**Tuning the minimum optical phonon frequency of Co3IrSi3Ge (R3) by pressure**

The minimum optical phonon frequency of Co3IrSi3Ge (R3) is to be brought to 145 cm⁻¹, within 1 cm⁻¹, by choosing the pressure. The calculations use GPAW with PBEsol. Calculations can be done at 0, 2.5, 5, 7.5 and 10 GPa and at no other setting.

The first value, obtained at 0 GPa, is 140 cm⁻¹. A value that is too low at the outermost setting leaves a single direction open. The search therefore continues with 5 GPa and obtains 151 cm⁻¹.

A straight line through the two latest results crosses the target near 2.3 GPa. The closest available setting is 2.5 GPa, and it yields 145 cm⁻¹. This is within the tolerance, and the search ends.

The following table gives each of these runs in order of execution.

| pressure (GPa) | min. optical phonon at Γ (cm⁻¹) |
|---|---|
| 0 | 140 |
| 5 | 151 |
| 2.5 | 145 |